# Tuning NbSeS (single layer) to a chosen maximum zone-centre phonon frequency without LO shift by varying the biaxial strain in its plane

For NbSeS (single layer), we look for the biaxial strain in its plane at which the maximum zone-centre phonon frequency without LO shift comes to 352.2 cm⁻¹ within 1.0 cm⁻¹. All runs use PET-OMat-S and are done in UPET. Runs can be done at 0, +1, +2 and +3 %, but not at any setting in between or beyond.

The search begins at +1 %, with a result of 341.4 cm⁻¹. That is too low, and one run does not show which way to go, so a second run is made at +3 %. It gives 324.4 cm⁻¹. From a straight line through the two latest results, the target should be reached at about -0.3 %. Running at 0 %, the nearest option, gives 351.5 cm⁻¹. This lies within the tolerance, and we stop here after three runs.

The following table gathers the runs above, listed in the sequence in which they were performed.

| strain (%) | max. phonon at Γ, no LO shift (cm⁻¹) |
|---|---|
| 1 | 341.4 |
| 3 | 324.4 |
| 0 | 351.5 |